**Finding the strain along [111] under uniaxial stress that gives SrTiO3 (cubic perovskite) a chosen volume per atom**

We look for the strain along [111] under uniaxial stress at which the volume per atom of SrTiO3 (cubic perovskite) reaches 12.345 Å³ within 0.007 Å³, and answer this with PBE calculations in VASP. Only the settings 0, +0.75, +1.5 and +2.25 % are open to calculation.

The search begins at +2.25 %, where the result is 12.392 Å³.

The value so far is too high. Since stretching a crystal usually gives it more volume, the next run moves to +0.75 %, which gives 12.293 Å³.

Drawing a straight line through the last two results, we expect the target at about +1.54 %. The nearest setting, +1.5 %, yields 12.342 Å³.

This lies within the tolerance of the target, so the search ends.